**Mg2ZnO3 (C2/m): finding the biaxial strain in the (010) plane that gives a chosen mean nearest-neighbour distance**

At which biaxial strain in the (010) plane does the mean nearest-neighbour distance of Mg2ZnO3 (C2/m) come to 2.0758 Å, within 0.0030 Å? I answered this with PBEsol calculations in SIESTA. The settings are limited to -3, -2, -1 and 0 %, so any run has to use one of them.

My first run was at -1 %. It gave 2.0957 Å.

At this point the result was too high. It is known that stretching a crystal usually moves its atoms apart, and that told me which side to search on. The next setting was -2 %, with a result of 2.0751 Å. Since this lies within the tolerance, no further runs were needed. The search took two runs in total.